**Finding the pressure that gives FeNiB (Ima2) a target lattice parameter c**

I look for the pressure at which the lattice parameter c of FeNiB (Ima2) comes to 4.972 Å, within 0.004 Å, using PET-OMat-S in UPET. I can give results for 0, 4, 8 and 16 GPa only, since these are the settings at which runs are possible.

The run at 0 GPa comes first and gives 4.997 Å.

The last result was too high. Since pressure usually shortens the lattice parameters, the target lies toward 4 GPa, and that run gave 4.974 Å.

This is within the tolerance, so I stopped after two runs.